Among 12 films with (110) faces that contain titanium, one with a density of states near the Fermi level of 1.4 states/eV per atom, within 0.1 states/eV per atom, is sought. Each candidate gets a separate r2SCAN calculation in the unnamed plane-wave code. For each candidate, the mean nearest-neighbour distance from earlier calculations is as follows:

| candidate | crystal structure | film | mean nearest-neighbour distance (Å) |
|---|---|---|---|
| TiAlCu2(110) | P4mm | 10.3 Å | 2.4846 |
| Ti2AlGa(110) | Pmmm | 6.9 Å | 2.7521 |
| TiTaSi3Ge(110) | – | 8 Å, Ge at the surface | 2.5071 |
| Hf3TiC2N2(110) | P4mm | 11.4 Å | 2.1591 |
| Ti2FeOs(110) | – | 8 Å, Os at the surface | 2.5286 |
| TiTaNb2C4(110) | P4mm | 4.4 Å | 2.1308 |
| ZrTiN2(110) | P4/mmm | 11.0 Å | 2.1621 |
| HfTi2CN2(110) | I4/mmm | 8.8 Å | 2.0801 |
| HfTiSi2Ge2(110) | F222 | 6.4 Å | 2.5054 |
| Ti2CN(110) | P4/mmm | 10.7 Å | 2.0727 |
| Ti2TaBi(110) | P4/mmm | 9.8 Å | 2.7873 |
| MgTi(110) | CsCl type | 11.8 Å | 2.8586 |

The choice draws on earlier results for films with (110) faces that contain titanium: there, a larger mean nearest-neighbour distance usually comes with a higher density of states near the Fermi level.

The first run, on TiTaSi3Ge(110), yields 0.5 states/eV per atom. This is too low, so the next candidate has a larger mean nearest-neighbour distance: MgTi(110), at 2.8586 Å. It gives 1.4 states/eV per atom. The search ends here. This crystal meets the target of 1.4 states/eV per atom.